# Finding the biaxial strain in the (001) plane that gives ZrHfO4 (P2_1/m) a chosen volume per atom

We look for the biaxial strain in the (001) plane at which the volume per atom of ZrHfO4 (P2_1/m) reaches 11.053 Å³ within 0.020 Å³, and answer this with PBEsol calculations in VASP 6.6.1. The available settings are -1.6, -0.8, 0, +0.8 and +1.6 %, and no others.

We start at 0 % and obtain 10.943 Å³.

The current result is too low. It is known that stretching a crystal usually gives it more volume. The search accordingly steps to +1.6 %, where the value becomes 11.157 Å³.

Drawing a straight line through the last two results, we expect the target at about +0.82 %. The nearest setting, +0.8 %, yields 11.050 Å³.

The value falls within the tolerance, and the search concludes here.